Matching a set density within crystals that contain phosphorus

The target is a density of 6.79 g/cm³, with a tolerance of 0.10 g/cm³, among 12 crystals that contain phosphorus. Each candidate is calculated in turn with PBE+D4 in CP2K. Below, each candidate is shown with its mean atomic mass, which is available in advance.

\begin{tabular}{lr}
\hline
candidate & mean atomic mass (u) \\
\hline
Al4As2PN (I-4) & 37.8 \\
In2PN (P-4m2) & 68.7 \\
CaCdPCl (P-6m2) & 54.7 \\
Al3SbP2 (P3m1) & 44.1 \\
NaSrIn3P4 (P-43m) & 64.3 \\
GaAlP2 (P-4m2) & 39.7 \\
Al3SbPN (Imm2) & 41.3 \\
Al3Ga2InP6 (Cm) & 43.4 \\
In2PN (P3m1) & 68.7 \\
Hg2PCl (P3m1) & 116.9 \\
InP (rock salt) & 72.9 \\
In4SbAsP2 (Pmm2) & 89.7 \\
\hline
\end{tabular}

Guided by earlier results for crystals that contain phosphorus, the search assumes that a higher mean atomic mass mostly means a higher density.

The first candidate is In2PN (P3m1), and its density comes out as 5.54 g/cm³.

With the result too low, In4SbAsP2 follows, having a higher mean atomic mass of 89.7 u. It gives 5.18 g/cm³.

Contrary to the rule of thumb, In4SbAsP2 took the value further from the target. Clearly mean atomic mass does not decide everything, and the search continues. Since the value is below the target, a candidate with a higher mean atomic mass is chosen: Hg2PCl, at 116.9 u. Its result is 6.77 g/cm³.

That makes it the crystal sought, and the search stops after three runs.